Among 10 crystals of three elements, we look for an effective electron mass of 0.61 mₑ, within 0.02 mₑ, and run PBEsol in the unnamed code on one candidate at a time. Previous calculations supply the band gap for each candidate, listed here.

```
candidate,structure,band gap (eV)
Cd3Br4F2,I4/mmm,1.744
CsRb3H4,Pm-3m,2.250
Ga5As2P3,Imm2,1.130
YCuO2,R-3m,2.586
Ag2PbO2,I4_1/amd,0.779
GeSnO4,P6_3mc,2.029
Ag2SiTe3,Cmc2_1,0.456
Ta3NbO10,Amm2,2.714
CuAgBr2,P3m1,0.346
Na3ClF2,C2/c,4.909
```

The choice follows a trend in earlier results for crystals of three elements: a larger band gap usually comes with a larger effective electron mass.

The first candidate is CuAgBr2, and its effective electron mass comes out as 0.12 mₑ. Too low. The next candidate, Ta3NbO10, has a larger band gap (2.714 eV) and yields 0.86 mₑ. From a linear estimate, the target lies at a band gap of about 1.914 eV. Among the candidates left, GeSnO4 is closest with 2.029 eV, giving 0.29 mₑ. A linear estimate from the last two results suggests a band gap of about 2.414 eV. Among those left, CsRb3H4 is closest with 2.250 eV. Its result is 0.47 mₑ. The value falls short, so we move to YCuO2, with a larger band gap of 2.586 eV. It returns 0.64 mₑ. The search rule, applied to the results so far, puts the band gap of the wanted crystal between 2.250 eV and 2.586 eV. No remaining candidate has a band gap in that window, so the screening stops here. The nearest value comes from YCuO2, with 0.64 mₑ.